## Finding a suitable Young's modulus among crystals that contain nitrogen

In this example we search 9 crystals that contain nitrogen for one with a Young's modulus of 143 GPa, within 10 GPa. Each candidate's Young's modulus is calculated in turn with PET-OMat-S in UPET 0.3.1.

Earlier calculations provide the following values of the formation energy for the candidates.

\begin{tabular}{lr}
\hline
candidate & formation energy (eV/atom) \\
\hline
Ta2Nb2C3N (P3m1) & -0.662 \\
Ti2AlN3 (C2/m) & -1.517 \\
HfWN2 (Imm2) & -0.860 \\
TaNb2Cr3N6 (P31m) & -0.635 \\
Zr4HfTi2WN8 (I4/mmm) & -1.542 \\
AlIn2AsN2 (Pm) & -0.124 \\
AlGaIn2N4 (P3m1) & -0.380 \\
Ta2NbCr3N6 (P31m) & -0.653 \\
Y2Sc2InN5 (R3m) & -1.411 \\
\hline
\end{tabular}

We can use earlier results for crystals that contain nitrogen here: those with a higher formation energy mostly have a lower Young's modulus, so this guides the choice.

We begin with Ta2Nb2C3N, which gives a Young's modulus of 357 GPa.

Since the value is too high, we look for a higher formation energy. AlIn2AsN2 has −0.124 eV/atom, and its result is 93 GPa.

A linear estimate from the last two results suggests a formation energy of about −0.226 eV/atom. Among those left, AlGaIn2N4 is nearest at −0.380 eV/atom. Its result is 187 GPa.

Here the search finishes, and it has not turned up the crystal we wanted. Based on our results and on the rule used to choose candidates, a formation energy between −0.380 eV/atom and −0.124 eV/atom would be expected, but none of the candidates still untried has one. Of everything we computed, AlGaIn2N4's value of 187 GPa was the closest.